### Finding the biaxial strain in the (0001) plane that gives Ti5Al2C3 (R-3m) a chosen volume per atom

At what biaxial strain in the (0001) plane does the volume per atom of Ti5Al2C3 (R-3m) reach 12.77 Å³, within 0.03 Å³? Calculations with LDA in the unnamed code answer this. Runs are possible only at 0, +1, +2 and +3 %.

We start at 0 % and get 12.59 Å³.

The value so far is too low. Since stretching a crystal usually gives it more volume, the next setting is +1 %. It gives 12.78 Å³.

This is within the tolerance. The search ends.

By interpolation, the exact target of 12.77 Å³ lies at about +0.95 %.